Ta3NbO10 (Pmm2): reaching a target band gap by varying the biaxial strain in the (001) plane

This entry searches for the biaxial strain in the (001) plane at which Ta3NbO10 (Pmm2) has a band gap of 1.77 eV, within 0.01 eV. All runs use PBE in Quantum ESPRESSO 7.5. Runs are available only at 0, +0.5, +1 and +1.5 %.

Starting at 0 % gives 1.83 eV.

The first run used the setting at the end of the range, and its value was too high. Only settings on one side remain. The next run uses +1 % and gives 1.77 eV. This meets the target of 1.77 eV. No further runs.